**The biaxial strain in the (001) plane at which Ti2N (I4_1/amd) reaches a target strain normal to the plane**

At which biaxial strain in the (001) plane does the strain normal to the plane of Ti2N (I4_1/amd) come to 0.71 %? We accept results within 0.10 %. The calculations use PET-OMAD-S in UPET 0.3.1. The runs are limited to -2, -1, +1 and +2 %.

We begin with a run at +1 %. It gives -0.77 %. The value so far is too low. We know that a crystal that is stretched in a plane usually gets thinner across it. So the next run used -1 %. It gave 0.67 %. This is within the tolerance of the target, so the search ends.